We look among 11 crystals that contain indium for one with a minimum direct gap of 1.697 eV, to within 0.060 eV. Each candidate is calculated separately with PBE+D3 in VASP. Keep in mind that the geometries come from an earlier relaxation with PBEsol.

Each candidate's mean atomic mass is known beforehand and appears in the table below.

| candidate | structure | mean atomic mass (u) |
|---|---|---|
| Ga2In2AsP3 | Cm | 67.12 |
| AlIn4As3P2 | I-4m2 | 77.30 |
| Ga3InAs4 | P-43m | 77.96 |
| AlIn2Sb3 | Imm2 | 103.65 |
| AlGaInN3 | P2_1 | 42.26 |
| GaInP2 | P3m1 | 61.62 |
| Al2GaInSe6 | Cm | 71.23 |
| AlInS3 | R3c | 47.60 |
| AlGaInSb3 | Imm2 | 96.13 |
| AlInP2 | P3m1 | 50.94 |
| Al3InO6 | R32 | 29.18 |

Earlier results for crystals that contain indium show that those with a higher mean atomic mass mostly have a smaller minimum direct gap. We use this to guide the choice of the next candidate.

We start with AlIn2Sb3. It gives 0.268 eV.

Since the value is too low, the next choice is Al2GaInSe6, whose mean atomic mass of 71.23 u is lower. It yields 0.708 eV.

Too low. We move to a crystal with a lower mean atomic mass, namely AlInP2 (50.94 u), which gives 1.644 eV.

This is close enough to the target, and the search among the candidates ends here after three runs.